I want to know at what pressure the band gap of Ag2O (Pn-3m) comes to 0.34 eV, within 0.01 eV, and I determine this from r2SCAN calculations run in GPAW. For this check, calculations are possible at 0, 3, 6 and 12 GPa only, and I cannot add intermediate settings.

The first run, at 12 GPa, gives 0.43 eV. The first run was at the end of the setting range, and its value was too high. With only one direction left, I moved to 6 GPa, which gave 0.34 eV. That meets the target within tolerance. I ended the search after two runs.